Searching among crystals of four elements for a crystal with a chosen density

Which of 11 crystals of four elements has a density of 6.175 g/cm³, to within 0.100 g/cm³? The density is calculated for one candidate after another with MACE-MPA-0+D3(BJ) in MACE 0.3.16.

The table gives the known mean atomic mass of every candidate.

```json
[
  {"candidate": "Sr2HfPbO6 (Fm-3m)", "mean atomic mass (u)": 65.7},
  {"candidate": "Ca2SiGeN4 (I-4)", "mean atomic mass (u)": 29.6},
  {"candidate": "Al3GaIn2N6 (Cm)", "mean atomic mass (u)": 38.7},
  {"candidate": "Li3Al2GaS6 (C2)", "mean atomic mass (u)": 28.1},
  {"candidate": "Ba4ZrHf3O12 (Im-3m)", "mean atomic mass (u)": 68.4},
  {"candidate": "Al2In2Bi3P (Pmm2)", "mean atomic mass (u)": 117.7},
  {"candidate": "ZnSnAsP (I2_12_12_1)", "mean atomic mass (u)": 72.5},
  {"candidate": "Mg2Zn4Se5S (P3m1)", "mean atomic mass (u)": 61.4},
  {"candidate": "BaCe2SnO6 (R3)", "mean atomic mass (u)": 63.2},
  {"candidate": "Ti4Co4SbAs3 (P-43m)", "mean atomic mass (u)": 64.5},
  {"candidate": "ZnCdTeSe (P3m1)", "mean atomic mass (u)": 96.1}
]
```

Guiding the choice is a rule from earlier results for crystals of four elements: a higher mean atomic mass mostly comes with a higher density. For the first candidate, Ba4ZrHf3O12, the density comes out at 7.690 g/cm³. Since the result is above the target, Al3GaIn2N6 is chosen next for its lower mean atomic mass of 38.7 u. Its result is 5.297 g/cm³. The value lies below the target. A candidate with a higher mean atomic mass is needed. Mg2Zn4Se5S, at 61.4 u, gives 4.366 g/cm³. That is further from the target than before, so the mean atomic mass of Mg2Zn4Se5S did not predict it well. The search continues. Since the result is too low, Sr2HfPbO6 is chosen next for its higher mean atomic mass of 65.7 u, and it gives 7.463 g/cm³. Since the result is too high, BaCe2SnO6 is chosen next for its lower mean atomic mass of 63.2 u, and it gives 6.137 g/cm³. This crystal is the one that was looked for, and the search ends here.